# Biaxial strain in the (110) plane as a control parameter for the Fermi velocity of MnFe3 (P4/mmm)

The biaxial strain in the (110) plane at which the Fermi velocity of MnFe3 (P4/mmm) reaches 2.665 ×10⁵ m/s, within 0.007 ×10⁵ m/s, was determined from PBE calculations performed with SIESTA. Only the settings -2, -1, 0, +1 and +2 % could be sampled in the calculations.

A first run at 0 % gave 2.592 ×10⁵ m/s.
The value was too low. To establish the direction of the change, a further run was carried out at +2 %, which gave 2.529 ×10⁵ m/s.
A linear estimate based on the last two results places the target near -2.3 %. The closest available setting is -2 %, at which 2.664 ×10⁵ m/s was obtained.
With this value, the target is reproduced within the tolerance, and the search was terminated.